Problem: which of 13 crystals of space group Pm that contain selenium has a minimum direct gap of 0.428 eV, within 0.100 eV? The minimum direct gap is calculated with PBEsol in VASP 6.6.1, one candidate at a time.

Known in advance is the mean atomic mass of every candidate:

| candidate | mean atomic mass (u) |
|---|---|
| ZnBe3SeO3 | 27 |
| Cd6TeSe3S2 | 92 |
| Ca2TeSeO6 | 38 |
| Ba2TeSeO6 | 58 |
| Sr2TeSeO6 | 48 |
| Mg2Zn2Te3Se | 80 |
| Li2SeC2SN2 | 22 |
| Zn6Te3Se2S | 80 |
| Mg3Zn5Se8 | 64 |
| Au2SeC2SN2 | 70 |
| Zn3HgSe4 | 89 |
| Mg2Hg2TeSe3 | 102 |
| Mg4Te2SeS | 58 |

To choose the next candidate, use the trend seen earlier for crystals of space group Pm that contain selenium: those with a higher mean atomic mass mostly have a smaller minimum direct gap.

The first candidate is Mg3Zn5Se8, with a minimum direct gap of 1.641 eV. That is too high, so a crystal with a higher mean atomic mass comes next: Zn3HgSe4, with a mean atomic mass of 89 u. It gives 0.414 eV. Result: Zn3HgSe4 has the sought value, 0.414 eV, found after two runs.